Task: find which of 14 crystals of three elements has a band gap of 2.829 eV, within 0.100 eV. Band gap is calculated one candidate at a time with revPBE in Quantum ESPRESSO. The mean nearest-neighbour distance of each candidate is known from earlier calculations and is listed below.

| candidate | structure | mean nearest-neighbour distance (Å) |
|---|---|---|
| LuMn4Al8 | I4/mmm | 2.580 |
| MgSiN2 | I-42d | 1.855 |
| CaSnO3 | cubic perovskite | 2.211 |
| ZrPdSn | half-Heusler | 2.780 |
| BaTiO3 | R3m | 2.049 |
| Li2InPd | F-43m | 2.800 |
| TiSiO4 | I-4 | 1.666 |
| SrSnS3 | Amm2 | 2.711 |
| Mg2SeS | P3m1 | 2.517 |
| TiCu2Mo | Pmmm | 2.625 |
| ScGaO3 | R3c | 1.985 |
| PbZrO3 | cubic perovskite | 2.277 |
| HfPbO3 | cubic perovskite | 2.266 |
| HfTaC2 | P4/mmm | 2.277 |

Earlier results for crystals of three elements mostly pair a larger mean nearest-neighbour distance with a smaller band gap. The next candidate is chosen on that basis.

1. Starting with CaSnO3, the calculated band gap is 1.167 eV.
2. The value is too low. MgSiN2, whose mean nearest-neighbour distance is smaller at 1.855 Å, gives 3.548 eV.
3. Linear estimate: mean nearest-neighbour distance near 1.963 Å. The nearest remaining candidate, ScGaO3 at 1.985 Å, gives 3.614 eV.
4. ScGaO3 shifted the value the wrong way. Mean nearest-neighbour distance does not account for everything here. BaTiO3 follows, chosen for its larger mean nearest-neighbour distance of 2.049 Å. Result: 2.807 eV.

The result lies within the tolerance, so the search stops at this crystal.